Matching a target density within a set of crystals that contain germanium

Among 12 crystals that contain germanium, one with a density of 5.753 g/cm³, within 0.100 g/cm³, was searched for by calculating candidates one by one with rVV10 in the unnamed plane-wave code. Already known for all candidates, the mean atomic mass is shown below.

| candidate | structure | mean atomic mass (u) |
|---|---|---|
| Ge3Sn5Te4 | Cm | 110.2 |
| Si6GeC5 | P3m1 | 25.1 |
| Ge2As2Te5 | P3m1 | 103.7 |
| Ga2GeSb2Se7 | P3m1 | 84.0 |
| Y2Ge2Te5 | P-3m1 | 106.8 |
| GaGe2BiTe5 | P3m1 | 118.0 |
| Ge3I5Br | P3m1 | 103.6 |
| Cu2GeCl6 | R-3 | 45.8 |
| GePbSe3 | P3m1 | 103.3 |
| GeSn | zinc blende | 95.7 |
| GeSb4Te7 | P-3m1 | 121.1 |
| GeSb2Se4 | R-3m | 90.3 |

For crystals that contain germanium, earlier results indicate that the density is mostly higher where the mean atomic mass is higher. This served as a guide in the search.

1. For GePbSe3, the first candidate, the calculated density is 6.558 g/cm³.
2. Being too high, the value calls for a lower mean atomic mass. For Ga2GeSb2Se7, with 84.0 u, the result is 5.542 g/cm³.
3. From the last two results, a straight line meets the target at a mean atomic mass of roughly 88.0 u. Among those left, GeSb2Se4 is nearest with 90.3 u, and its result is 5.765 g/cm³.

This crystal is therefore the one sought, and the search ended after three runs.